### Worked example: a target bulk modulus among crystals of space group Pm-3n

Find, among 9 crystals of space group Pm-3n, one with a bulk modulus of 180 GPa within 5 GPa. Each candidate is calculated in turn with PBE in VASP 6.6.1.

From earlier calculations, the candidates have the following values of formation energy.

\begin{tabular}{lr}
\hline
candidate & formation energy (eV/atom) \\
\hline
Nb3Pt & -0.42 \\
AgMo3 & 0.39 \\
Nb3Sb & -0.29 \\
Mo3Si & -0.32 \\
TiMo3 & 0.00 \\
LaPd3Se4 & -0.86 \\
Ta3Au & -0.04 \\
MgO & -2.60 \\
Ta3Sb & -0.09 \\
\hline
\end{tabular}

Guide: in earlier results for crystals of space group Pm-3n, the bulk modulus is mostly higher where the formation energy is higher.

Calculating TiMo3 first yields a bulk modulus of 213 GPa. To bring the value down, we choose a lower formation energy. Nb3Pt has -0.42 eV/atom and gives 206 GPa. The result is above the target, so we move to a lower formation energy and take LaPd3Se4, at -0.86 eV/atom. Result: 85 GPa. Solution. To reach 180 GPa, the wanted crystal would need a formation energy between -0.86 eV/atom and -0.42 eV/atom, as follows from the results and the search rule. No untried candidate falls in this interval, and the search closes here. The closest value obtained was 206 GPa, for Nb3Pt.